Which pressure brings the lattice parameter a of AuSn (NiAs type) to 4.3996 Å, within 0.0040 Å? MACE-MPA-0 calculations in MACE are made at several settings to find out. The available settings are limited to 0, 1, 2 and 4 GPa.

At 0 GPa, the first result is 4.4175 Å. So far the value was too high. The next setting, 1 GPa, lies on the side indicated by the fact that pressure usually shortens the lattice parameters. Its result was 4.3973 Å. This meets the target of 4.3996 Å within the tolerance, and the search stops after two runs.